**Targeting a given effective electron mass within crystals of three elements**

The search covers 8 crystals of three elements, with the aim of finding an effective electron mass of 0.37 mₑ (tolerance 0.02 mₑ). Candidates were calculated one after another with LDA in FLEUR MaX-R8.1. Prior to these calculations, the crystal structures were relaxed with PBE. The candidates and their band gaps, as obtained in earlier calculations, are as follows.

| candidate | band gap (eV) |
|---|---|
| Zn2TeS (P-4m2) | 0.69 |
| AlGa2N3 (P-3m1) | 1.26 |
| CsLuS2 (R-3m) | 1.89 |
| ZnCdTe2 (P-4m2) | 0.48 |
| MgZnSe2 (P3m1) | 1.31 |
| GaAlAs2 (P-4m2) | 0.65 |
| Pb2SeS (R3m) | 0.58 |
| CsRbF2 (P4/mmm) | 4.73 |

The choice of candidates relied on earlier results for crystals of three elements, in which the effective electron mass is mostly larger where the band gap is larger.

The calculation for Zn2TeS, taken first, yields 0.09 mₑ.

To raise the result, a candidate with a larger band gap was selected: MgZnSe2, with 1.31 eV. It gives 0.11 mₑ.

Too low. Moving to a larger band gap, the next candidate is CsLuS2 (1.89 eV), which yields 0.45 mₑ.

The search ended without a match. From the results obtained and the selection rule, the target crystal is expected to have a band gap between 1.31 eV and 1.89 eV, but none of the untried candidates falls in this interval. The closest value was obtained for CsLuS2, at 0.45 mₑ.